## InP (zinc blende): finding the biaxial strain in the (111) plane that gives a chosen minimum direct gap

At what biaxial strain in the (111) plane does the minimum direct gap of InP (zinc blende) reach 0.45 eV, within 0.01 eV? Calculations with PBEsol in VASP answer this question. Only the settings -0.75, 0, +0.75 and +1.5 % can be computed.

We begin at 0 %. The result is 0.57 eV. The result lies above the target. A single run cannot reveal the trend, so the next run is at +1.5 %. The value there is 0.36 eV. By a linear estimate, the target lies at about +0.86 %. The closest setting we can use is +0.75 %, which gives 0.46 eV. The result falls within the tolerance around the target. The search is complete after three runs.